**Finding a crystal with a chosen substitution energy among gallium-doped crystals**

Among 16 gallium-doped crystals, one with a substitution energy of 3.216 eV is wanted, to within 0.100 eV. The substitution energy is obtained for each candidate in turn with SevenNet-l3i5+D3(BJ), using SevenNet.

For each candidate, the change in volume per atom is already known from previous calculations and is tabulated below.

| candidate | crystal structure | defect | change in volume (%) |
|---|---|---|---|
| TiSnS4 | P3m1 | Ga-doped, cell of 24 atoms | -2.782 |
| CdSnP2 | I-42d | Ga-doped, cell of 32 atoms | -1.239 |
| Ge2SiN4 | I-42d | Ga-doped, cell of 28 atoms | 0.910 |
| MgZn3O4 | I-42m | Ga-doped, cell of 32 atoms | 0.121 |
| Cu2HgSiSe4 | I-4 | Ga-doped, cell of 32 atoms | 0.520 |
| SnSe2 | CdI2 type | Ga-doped, cell of 27 atoms | -1.853 |
| ZnCd3S4 | P3m1 | Ga-doped, −2.4% biaxial strain in the (0001) plane, cell of 32 atoms | 0.302 |
| MgCdSn2O6 | R3 | Ga-doped, cell of 40 atoms | -0.979 |
| Si5GeN8 | Pm | Ga-doped, cell of 28 atoms | 2.672 |
| HgCdTe2 | R3m | Ga-doped, cell of 28 atoms | -1.086 |
| Al2O3 | C2/m | Ga-doped, cell of 30 atoms | 1.315 |
| AlInBi2 | P-4m2 | Ga-doped, cell of 32 atoms | -0.132 |
| CdHgS2 | P-4m2 | Ga-doped, cell of 32 atoms | -1.557 |
| Al2Ru | Fddd | Ga-doped, cell of 48 atoms | 0.037 |
| ZnCdSeS | R3m | Ga-doped, cell of 32 atoms | 0.813 |
| Cu2ZnSnSe4 | I-4 | Ga-doped, cell of 32 atoms | -1.611 |

Previous work on gallium-doped crystals shows that a larger change in volume per atom usually goes with a higher substitution energy. Within gallium-doped crystals, this serves as a guide when choosing which candidate to calculate.

The first candidate is Ga-doped Cu2HgSiSe4, with a substitution energy of -0.402 eV. Too low, so the search moves to a larger change in volume per atom. Ga-doped Al2O3, at 1.315 %, yields 3.072 eV. Since the result falls short of the target, Ga-doped Si5GeN8 is chosen next for its larger change in volume per atom of 2.672 %. Its value is 3.753 eV. Summary of the unsuccessful search: according to the rule used and the results to date, the required change in volume per atom lies between 1.315 % and 2.672 %. No candidate left untried falls in that range. Closest value: 3.072 eV, obtained for Ga-doped Al2O3.